**Matching a wanted volume per atom within a set of crystals of space group R-3m**

Target: a volume per atom of 13.56 Å³, with a tolerance of 0.80 Å³. Candidates: 15 crystals of space group R-3m. Each is calculated in turn with r2SCAN in VASP.

The mean atomic masses of all candidates are available beforehand and listed here:

```
candidate   mean atomic mass (u)
ZnPt                      130.23
AgInTe2                   119.47
Hf3N2                     112.70
NbMoN2                     54.22
ZrTi4N5                    35.27
NbB2                       38.18
KBiTe2                    125.82
TaW2B6                     68.17
Zr3NbC4                    51.83
LuTlSe2                   134.32
CoCu3Pd4O8                 50.20
Pb4Se3S                   137.22
KScO2                      29.01
Hf6TaC7                    95.43
Co4CuPt3O8                 63.28
```

We choose candidates with one rule in mind: in earlier results for crystals of space group R-3m, those with a higher mean atomic mass mostly had a larger volume per atom.

First up is AgInTe2, which gives 27.22 Å³. That result is too high, so a crystal with a lower mean atomic mass comes next: NbMoN2, whose mean atomic mass is 54.22 u. It gives 10.44 Å³. A straight line through the last two results puts the target at a mean atomic mass of about 66.35 u. Of the remaining candidates, TaW2B6 comes closest, with 68.17 u, and gives 8.94 Å³. This step, to TaW2B6, went against the expected trend and away from the target. So the mean atomic mass is only part of the picture, and the search continues. Because the result is too low, Hf6TaC7 is calculated next. Its mean atomic mass of 95.43 u is higher, and it yields 12.23 Å³. From the last two results, a linear estimate places the target at a mean atomic mass of about 106.45 u. Among the candidates left, Hf3N2 with 112.70 u is nearest. It gives 13.75 Å³. The result is close enough to 13.56 Å³, so we have found the crystal we were after.